# Biaxial strain in the (100) plane as a means of setting the in-plane stress of W2Si3Ge (Amm2)

This entry records the search for the biaxial strain in the (100) plane at which the in-plane stress of W2Si3Ge (Amm2) reaches -18.94 GPa, within 2.00 GPa. Each run is a PET-OMAD-S calculation performed in UPET 0.3.1. Calculations are available only at the following settings: -3, -1.5, +1.5 and +3 %.

At -1.5 %, the initial calculation yields -8.60 GPa. So far the result is too high. It is known that more stretching needs more tensile stress. The search therefore moves to -3 %, which yields -19.02 GPa. With this result inside the tolerance, the search is complete after two runs.